Search for the strain along [11-20] under uniaxial stress that brings the mean nearest-neighbour distance of SrMg2Bi2 (P-3m1) to 2.9770 Å, within 0.0003 Å, using PET-OMAD-S+D3(BJ) calculations in UPET. Only -2.4, -1.2, 0, +1.2 and +2.4 % can be run, and nothing else is available.

The first calculation, at -1.2 %, comes out at 2.9654 Å.
As the value is too low and stretching a crystal usually moves its atoms apart, the search moves to +1.2 %. This gives 2.9770 Å.
Inside the tolerance, so search finished. Total: two runs.